### Screening crystals that contain zinc for one particular Debye temperature

Among 12 crystals that contain zinc, we look for a Debye temperature of 485 K, within 6 K. Calculations with PBEsol+D3(BJ) in SIESTA handle one candidate at a time. The following table shows the volume per atom of each candidate. These values come from earlier calculations.

```
candidate,structure,volume per atom (Å³)
MgZnGe2As4,I-4,23.201
Zn4Te3Se,P-43m,26.476
Zn4CdSe3S2,I-4m2,22.041
ZnTe,wurtzite,27.842
Ca2ZnN2,I4/mmm,15.082
ZnAlAsSe,R3m,22.443
MgZnIn4S8,F-43m,21.635
ZnHgSe2,P-4m2,24.592
Zn4Te2SeS,P-42m,24.173
Zn4TeSeS2,P-42m,21.994
Zn2HgTe2Se,I-4m2,28.009
Zn4SeS3,P-43m,19.916
```

Earlier results for crystals that contain zinc show a pattern. Those with a larger volume per atom mostly have a lower Debye temperature. That helps steer the search.

We start with Zn4Te2SeS. The calculation gives 238 K. The result falls short. We turn to a crystal with a smaller volume per atom: Zn4SeS3, at 19.916 Å³. Its result is 334 K. That is too low, so the next candidate should have a smaller volume per atom. The choice is Ca2ZnN2, whose volume per atom is 15.082 Å³. It gives 481 K. The result for Ca2ZnN2 is 481 K, which meets the target of 485 K. The search needed three runs.